One candidate at a time, the electron affinity of 15 films with (100) faces that contain oxygen is calculated with PBE in VASP until one comes to 2.9 eV, within 0.2 eV. From earlier calculations, the mean nearest-neighbour distance values are as follows.

| candidate | crystal structure | film | mean nearest-neighbour distance (Å) |
|---|---|---|---|
| TiSnO4(100) | Cmmm | 10.0 Å | 1.958 |
| NaTaO3(100) | Cmcm | 14.4 Å | 1.980 |
| SnCO4(100) | I-4 | 9.7 Å | 1.505 |
| CuBiSeO(100) | P4/nmm | 7.9 Å | 2.290 |
| HfO2(100) | Pca2_1 | 7.9 Å | 2.001 |
| LiMnAsO4(100) | I-4 | 12.4 Å | 1.795 |
| AlNO4(100) | I-4 | 4.6 Å | 1.415 |
| Pd3Pt3S4O2(100) | – | 9 Å, O at the surface | 2.180 |
| GeO2(100) | rutile | 6.7 Å | 1.866 |
| Mg3ZnO4(100) | I4/mmm | 10.7 Å | 2.116 |
| MgTa2O6(100) | P4_2/mnm | 9.5 Å | 1.932 |
| ScGaO3(100) | Pnma | 5.4 Å | 1.913 |
| YZnAsO(100) | P4/nmm | 7.9 Å | 2.314 |
| Sr2ZrSnO6(100) | I4/m | 5.8 Å | 2.104 |
| MgPbO2(100) | P4/nmm | 8.0 Å | 2.073 |

Trend from earlier results, limited to films with (100) faces that contain oxygen: larger mean nearest-neighbour distance, mostly smaller electron affinity. Candidates are picked accordingly.

The search starts with ScGaO3(100), which gives 3.5 eV. Since the value is above the target, a candidate with a larger mean nearest-neighbour distance follows: HfO2(100), at 2.001 Å. Result: 3.0 eV. This is the crystal that was looked for, after two runs.